**Bulk modulus among crystals that contain yttrium**

The task is to identify which of 11 crystals that contain yttrium has a bulk modulus within 5.00 GPa of 186.38 GPa, calculating the bulk modulus with MACE-MPA-0 in MACE 0.3.16 for one candidate at a time.

The candidates and their mean nearest-neighbour distances, as obtained in earlier calculations, are as follows.

```
candidate,mean nearest-neighbour distance (Å)
LaLu2YB16 (Pm),1.9007
Y2Mg3Sb4 (P-43m),2.9648
Y2GeSnO7 (Cm),1.9213
YTaMo4 (F-43m),2.8389
Y3Zn2Cu (P4/mmm),3.0560
YSc2Cu3O6 (C2/m),1.9298
Y2TaNbO8 (Pnc2),1.9961
YCuSeO (R3m),2.2743
Y2PdO4 (I4/mmm),2.1573
Cs2Y2Hg2SeS5 (Amm2),2.7598
CaYMg4 (F-43m),3.2267
```

Within crystals that contain yttrium, earlier results link a larger mean nearest-neighbour distance to a lower bulk modulus in most cases. Candidates are chosen with this in mind.

The search begins with Y2GeSnO7, which gives 95.71 GPa. Since the value is below the target, the next candidate has a smaller mean nearest-neighbour distance: LaLu2YB16 at 1.9007 Å, giving 187.82 GPa. This is the crystal the search was looking for.